## Mean nearest-neighbour distance across crystals of space group Im-3m: search for a target value

Which of 11 crystals of space group Im-3m has a mean nearest-neighbour distance of 3.0050 Å, within 0.0300 Å? The mean nearest-neighbour distance is calculated with PBEsol in GPAW, one candidate at a time.

For guidance, the known mean atomic mass of each candidate appears in the following table.

```
candidate     mean atomic mass (u)
Ti3Fe5                        52.9
Y4Cd3Hg                      111.7
Cs4SnPb3F12                   75.0
Sc4Ag3Rh                      75.8
TiMo7                         89.9
Ti3Co5                        54.8
AgTe3                        122.7
WMo7                         106.9
Cs4SnPb3Br12                 111.5
VRh12Sb3                     103.2
RuMo7                         96.6
```

Guiding the choice is a trend from earlier results for crystals of space group Im-3m: those with a higher mean atomic mass mostly have a larger mean nearest-neighbour distance. Starting with Sc4Ag3Rh gives 2.8829 Å. Since the result falls short of the target, RuMo7 follows, with a higher mean atomic mass of 96.6 u, and yields 2.6970 Å. The result for RuMo7 moved away from the target, against the rule of thumb, so mean atomic mass is not all that counts. The search goes on. Since the result falls short of the target, AgTe3 follows, with a higher mean atomic mass of 122.7 u, and yields 3.0026 Å. The search ends here, after three runs: this crystal meets the target, 3.0050 Å.